Aim: find the shear strain between [11-20] and [0001] at which Bi2Te2S (R-3m) has a mean nearest-neighbour distance of 3.0048 Å, within 0.0006 Å. The runs use r2SCAN+rVV10 in the unnamed code. Worth bearing in mind that runs are limited to 0, +1.2, +2.4 and +3.6 %.

A first calculation at 0 % comes out at 3.0162 Å.

Value too high on the first run, at the limit of the range. With only one side left to try, +1.2 % is the obvious next step. It returns 3.0130 Å.

A straight line through the last two runs reaches the target at about +4.3 %. The nearest setting available is +3.6 %, which gives 3.0046 Å.

This meets the target of 3.0048 Å to within the tolerance, and the search ends.